An electronic permittivity of 5.52, within 0.10, is sought among 13 crystals of space group Cm that contain sulfur. The electronic permittivity of each candidate is obtained separately from an r2SCAN calculation in the unnamed plane-wave code.

Earlier calculations have already provided the band gap of every candidate, summarised in the table that follows.

```
candidate    band gap (eV)
Na2LiTaSe3S            3.1
Mg2ZnHgTeS3            1.8
Mg2ZnHgTe3S            1.5
GaIn3Te2S4             2.0
La2C2SO                2.5
NaLi2TaSe3S            3.0
Zn3CdSeS3              2.1
Mg2Cd2TeS3             1.5
MgCdSeS                2.1
Li2MgSiSe3S            3.0
CaCu2SiSeS3            1.8
GaCd2AgSeS3            1.3
CuAg2C3S3N3            2.4
```

Earlier results for crystals of space group Cm that contain sulfur show that those with a larger band gap mostly have a lower electronic permittivity, and this guides the choice of candidates. The crystal La2C2SO comes first, and its electronic permittivity turns out to be 4.82. The value is too low, which points to a smaller band gap. The next choice, MgCdSeS at 2.1 eV, yields 4.84. To bring the result up, a crystal with a smaller band gap is needed, and CaCu2SiSeS3, with a band gap of 1.8 eV, gives 6.36. Following a straight line through the last two results, the target should lie at a band gap of about 2.0 eV. The nearest candidate still available is GaIn3Te2S4, with 2.0 eV, and it gives 5.47. The crystal GaIn3Te2S4 meets the target with 5.47, after four runs.